Our candidates are 12 crystals of space group P-43m that contain sulfur. The goal is a formation energy of −1.0288 eV/atom, within 0.0400 eV/atom. Each calculation uses PBEsol in Quantum ESPRESSO and covers one crystal.

For each candidate we already know the mean atomic mass. The table lists it.

| candidate | mean atomic mass (u) |
|---|---|
| Zn4Se3S | 66.31 |
| K4SnS4 | 44.82 |
| Zn3CdS4 | 54.60 |
| Rb4WS4 | 72.66 |
| K7LiS4 | 34.07 |
| Au4SO | 139.32 |
| Rb4MoS4 | 62.90 |
| Ag4SO | 79.92 |
| VCu3S4 | 46.23 |
| TaCu3S4 | 62.48 |
| Cs4MoS4 | 83.98 |
| Rb4CrS4 | 58.01 |

Among crystals of space group P-43m that contain sulfur, a higher mean atomic mass mostly goes with a higher formation energy, according to earlier results. That helps us pick the next candidate.

Our first calculation is for Zn4Se3S. It gives −0.6976 eV/atom. This is too high, so we go to a crystal with a lower mean atomic mass. That is K4SnS4, with 44.82 u. Its result is −0.9701 eV/atom. Too high. The next candidate should have a lower mean atomic mass. We choose K7LiS4, whose mean atomic mass is 34.07 u, and get −1.0498 eV/atom. The search is over after three runs: this crystal is the one we were looking for.